Goal of this workflow: a band gap of 0.18 eV (within 0.01 eV) for Cd3Te2Se (P3m1), reached by adjusting the pressure. Each run is an LDA calculation in VASP 6.6.1. Calculations are possible at 0, 1.5, 3, 4.5 and 6 GPa, and at no other settings.

To begin, we calculate at 6 GPa. The result is 0.30 eV. With the first run at the end of the range already too high, every remaining candidate lies on one side. The workflow picks 4.5 GPa and obtains 0.28 eV. We are getting closer but are not there yet, so we continue to 1.5 GPa and obtain 0.22 eV. Going by a straight line through the two latest results, the target should be at roughly -0.5 GPa. So we take 0 GPa, the nearest available, and obtain 0.18 eV. This meets the target within the tolerance. The search took four runs in total.